This section searches 16 crystals that contain silicon for a minimum direct gap of 1.9 eV within 0.1 eV, calculating one candidate after another with WC in GPAW 26.7.0. All calculations use structures previously relaxed with PBE.

The mean atomic mass of each candidate is already known and is listed below.

```
candidate	structure	mean atomic mass (u)
HfSi2GeO8	P2/m	36.3
GeSiC2	P3m1	31.2
Si4Sn	Cm	46.2
TiSi2SnO8	Pmmm	29.2
SiGeO4	P-42_1m	27.5
Si4Ge	Cm	37.0
TiSiO4	P-42_1m	23.3
Si3GeO8	C2/m	23.7
ZnSiCl6	R-3	38.3
LuAlSi2O7	C2/m	33.6
TiSiO4	Pmc2_1	23.3
TiSiO4	F222	23.3
ZnSiO3	R-3	28.3
BaTiSi3O9	P-6c2	29.5
HfSiC2	P6_3mc	57.6
ZnSiN2	Pna2_1	30.4
```

The choice is guided by earlier results for crystals that contain silicon, in which a higher mean atomic mass was mostly accompanied by a smaller minimum direct gap.

Si4Ge is calculated first. Its minimum direct gap is 0.8 eV. Since the value lies below the target, BaTiSi3O9 is chosen for its lower mean atomic mass of 29.5 u. It yields 3.1 eV. A linear estimate gives about 33.4 u for the mean atomic mass required. Among the candidates not yet calculated, LuAlSi2O7 is closest at 33.6 u. Its result is 4.8 eV. Deviation: the result for LuAlSi2O7 lies further from the target, although its mean atomic mass suggested otherwise. The mean atomic mass is not decisive by itself. The search is continued. Since the value lies above the target, HfSi2GeO8 is chosen for its higher mean atomic mass of 36.3 u. It yields 1.8 eV. With this result the crystal matches the target of 1.9 eV within the tolerance, and the search stops.